This search covers 15 crystals of space group I4/m. The goal is a minimum direct gap of 0.859 eV within 0.200 eV, and we calculate candidates one at a time using PBEsol in GPAW. From earlier calculations, the formation energy is already known for every candidate:

| candidate | formation energy (eV/atom) |
|---|---|
| SrTiO3 | -3.073 |
| CsRb2ScF6 | -3.270 |
| Mg2ZrSnO6 | -2.355 |
| HfSnPb2O6 | -2.023 |
| Sr2PdTeO6 | -1.818 |
| Sr2ZrSnO6 | -2.873 |
| Sr2NbBiO6 | -2.518 |
| Sr2MgWO6 | -2.832 |
| Rb2KScF6 | -3.311 |
| Ca2ZrSnO6 | -2.823 |
| Ba2VBiO6 | -2.331 |
| BaTiO3 | -3.019 |
| B2Te5 | 0.200 |
| Sr2ScNbO6 | -3.226 |
| Sr2ZrPbO6 | -2.587 |

In earlier results for crystals of space group I4/m, the ones whose formation energy is higher mostly have a minimum direct gap that is smaller, so the formation energy is a useful guide here.

The search begins with Ca2ZrSnO6. Its minimum direct gap is 4.309 eV. Being too high, this points towards a higher formation energy. The candidate Sr2PdTeO6, with a formation energy of -1.818 eV/atom, gives 1.163 eV. The result is too high, so the next formation energy should be higher. B2Te5 has 0.200 eV/atom. It gives 0.904 eV. This crystal meets the requirement, which finishes the search after three runs.